# WSi2 (I4/mmm): finding the thickness of a film with (001) faces that gives the wanted density of states near the Fermi level

This page records a search for the thickness of a film with (001) faces that brings the density of states near the Fermi level of WSi2 (I4/mmm) to 0.61 states/eV per atom (tolerance 0.04 states/eV per atom), using PW91 in GPAW. Structure relaxation was done earlier with PBEsol, and I kept those structures here. I have 3.9, 7.8, 11.7 and 15.6 Å to choose from when setting up runs, and nothing in between.

First run: 3.9 Å, result 1.09 states/eV per atom.
The next run uses 11.7 Å and gives 0.49 states/eV per atom. I chose it because the first run, made at the extreme setting, gave a result that was too high, so only settings on one side were left.
The results at 3.9 Å and 11.7 Å fall on either side of the target. A run at 7.8 Å gives 0.60 states/eV per atom.
That is close enough to 0.61 states/eV per atom, so I ended the search here.